A chosen in-plane stress for BaAsF (Cmcm), reached by varying the biaxial strain in the (001) plane

We look for the biaxial strain in the (001) plane that brings the in-plane stress of BaAsF (Cmcm) to -2.560 GPa (tolerance 0.200 GPa), calculating with HSEsol+SOC in the unnamed plane-wave code. The available settings are -2, -1, +1 and +2 %, and no others.

We start at +2 % and get 1.986 GPa.
We are too high at the moment. Since more stretching needs more tensile stress, +1 % is the sensible next step. It comes out at 1.037 GPa.
Drawing a straight line through the last two results gives roughly -2.8 %. The nearest setting we can use is -2 %, and it gives -2.442 GPa.
The search ends at -2 %, where -2.442 GPa is close enough to -2.560 GPa.